Search over 12 films that contain aluminium for an ionisation energy of 6.9 eV, to within 0.1 eV. Calculations: LAK in VASP, one crystal at a time. Geometries: taken from a prior relaxation with r2SCAN. The candidates and their band gaps, known from earlier runs:

```
candidate         crystal structure    film  band gap (eV)
Al2Ga3InSb6(010)                 Cm   6.6 Å          0.342
Al2GaAs2P(11-20)               P3m1   7.9 Å          1.738
Al4GaSb5(100)                  Imm2   8.7 Å          1.108
Sc4AlN5(010)                   Immm   8.9 Å          0.992
Al2GaSb3(010)                  Imm2  19.6 Å          1.004
AlInSbP(11-20)                 P3m1   8.5 Å          1.768
AlIn2As3(010)                  Imm2  18.9 Å          1.444
Al2PN(11-20)                    R3m   5.2 Å          1.379
Al3AsPN(11-20)                 P3m1   7.3 Å          1.906
Al5As3P2(11-20)                 R3m   7.9 Å          1.845
AlAgO2(010)                  Pna2_1  10.3 Å          1.249
Al4GeO8(001)                   C2/m  22.8 Å          2.987
```

Earlier results for films that contain aluminium show that those with a larger band gap mostly have a higher ionisation energy. Used this to choose the next candidate.

Began with Al4GaSb5(100) and got 5.0 eV. Since the last result is too low, tried Al4GeO8(001) (a larger band gap, 2.987 eV) and got 6.9 eV. This crystal meets the target of 6.9 eV. Search ended after two runs.